The search covers 8 crystals of space group I-4 that contain oxygen. The goal is a mean nearest-neighbour distance within 0.0100 Å of 1.7975 Å, computed with MACE-MPA-0 in MACE for one candidate after another. The following table gives the mean atomic mass, already known, for each candidate.

| candidate | mean atomic mass (u) |
|---|---|
| InAgW2O8 | 60 |
| ZrHfTiSiO8 | 39 |
| BaSrRuSnO6 | 54 |
| BaZrHfPbO6 | 71 |
| MgAg2SiO4 | 42 |
| Sc2TaVO8 | 37 |
| Mg4SiGeO8 | 23 |
| ScHf2TaO8 | 59 |

Among crystals of space group I-4 that contain oxygen, a higher mean atomic mass has mostly gone with a larger mean nearest-neighbour distance in earlier results, and the search uses this.

We begin with Sc2TaVO8. Its mean nearest-neighbour distance comes out as 1.8879 Å. The last result is above the target, so Mg4SiGeO8 follows, whose mean atomic mass of 23 u is lower. It yields 1.7930 Å. This is the crystal the search was looking for. It took two runs.